# Ge (diamond): setting the shear modulus by varying the share of Ge replaced by Sn

The aim is to find the share of Ge replaced by Sn that brings the shear modulus of Ge (diamond) to 24.52 GPa, with a tolerance of 1.00 GPa. Runs were done with PET-OMAD-S in UPET. Apart from 0, 25, 50, 87.5 and 100 %, no settings are accessible to the runs.

The initial run was done at 87.5 % and yields 18.47 GPa. Too low a value is obtained. To find the direction, a further run was made at 25 %, with a result of 28.58 GPa. A linear estimate from the last two runs puts the target at about 50 %. The closest setting available, 50 %, was used and gives 24.98 GPa. That lies within the tolerance, and no further runs were needed.

All runs described above are listed below in the order in which they were carried out.

| share replaced (%) | shear modulus (GPa) |
|---|---|
| 87.5 | 18.47 |
| 25 | 28.58 |
| 50 | 24.98 |